Which biaxial strain in the (001) plane gives the wanted band gap for K2Te (antifluorite)

Question: at which biaxial strain in the (001) plane does the band gap of K2Te (antifluorite) come to 2.095 eV, within 0.006 eV? I answer it with PBE calculations in SIESTA. I can only run the calculation at -2, -1, 0, +1 and +2 %.

I begin with 0 % and get 2.192 eV. Above the target. To find the direction, I add a run at +2 %. It gives 2.099 eV. That is within the tolerance, so I stop here.